We look for the thickness of a film with (010) faces at which SiGeO4 (P2_1/c) has a band gap of 4.655 eV. A deviation of up to 0.010 eV is accepted. Each run is an HSE06@PBE calculation with GPAW. The crystal structures were relaxed beforehand with PBE. Only the settings 4.4, 6.6, 8.7 and 10.9 Å are available for runs.

At 4.4 Å, the first calculation gives 4.822 eV. Run one sat at the edge of the available settings. The value it gave was too high. So the search can only move one way from here. Next up is 6.6 Å, which gives 4.656 eV. The result falls within the tolerance. The search is done, with two runs in total.